### Search for the pressure that gives ZnPt (P4/mmm) the wanted Young's modulus

For ZnPt (P4/mmm), the pressure was sought at which the calculated Young's modulus equals 178.65 GPa within 2.00 GPa. All runs used PET-OMAD-S in UPET. At 0, 2.5, 5 and 7.5 GPa, and at no other setting, runs could be performed.

Starting at 2.5 GPa, the calculation yields 190.29 GPa. To see which way to move from a value that is too high, the setting is changed to 7.5 GPa, where the result is 211.74 GPa. The linear estimate based on the last two runs is about -0.2 GPa. Running at the nearest available setting, 0 GPa, yields 179.92 GPa. That is close enough to 178.65 GPa, and the search concludes after three runs.